### Which of the crystals that contain molybdenum has the formation energy we need

Among 11 crystals that contain molybdenum, the aim was to find one whose formation energy is -0.7420 eV/atom, give or take 0.0300 eV/atom. Each candidate was calculated in turn with r2SCAN, using VASP.

The candidates' mean nearest-neighbour distances, from calculations done earlier, are set out in this table:

| candidate | structure | mean nearest-neighbour distance (Å) |
|---|---|---|
| Al10WMo | P312 | 2.735 |
| Hf2Ru3MoSi3 | Amm2 | 2.521 |
| WMoSi2Ge2 | Cm | 2.606 |
| TaAl5CuMo | P4/mmm | 2.677 |
| NbV8MoSi6 | I-42m | 2.448 |
| TaW6Mo | R-3m | 2.753 |
| WMoSe6 | P4mm | 2.337 |
| MoPO5 | P4/n | 1.573 |
| WMoS3O | Imma | 2.200 |
| AlMoSi | P3_212 | 2.576 |
| Mo2Si3Ge | Aem2 | 2.591 |

Within crystals that contain molybdenum, earlier results point to a higher formation energy for those with a larger mean nearest-neighbour distance in most cases, so I used that as a guide.

For MoPO5, the first candidate, the formation energy came out as -2.2853 eV/atom. Too low, so I moved to a crystal with a larger mean nearest-neighbour distance, namely WMoSe6 (2.337 Å), which gave 0.0813 eV/atom. A straight line through the last two results puts the target at a mean nearest-neighbour distance of about 2.071 Å. Of those left, WMoS3O comes nearest with 2.200 Å, and it gave -0.7475 eV/atom. This crystal fits the target, so no further candidates needed checking.